The band gap of BaTiO3 (cubic perovskite) should reach 1.825 eV within 0.004 eV. The share of Ba replaced by Sr is varied to find the point. Method: PBEsol, program: GPAW 26.7.0. Before these calculations, the geometries were relaxed with LDA. The available settings are 0, 33.3, 66.7 and 100 %. No others can be run.

The search starts at 33.3 %, which gives 1.841 eV.

The value lies above the target. A second run at 100 % should show the direction. It gives 1.909 eV.

Wrong direction. Next: 0 %, on the opposite side. Result: 1.823 eV.

This is close enough. The search is complete after three runs.

Each run from the steps above is listed here. The order is the order of the runs.

```
share replaced (%)  band gap (eV)
33.3                        1.841
100                         1.909
0                           1.823
```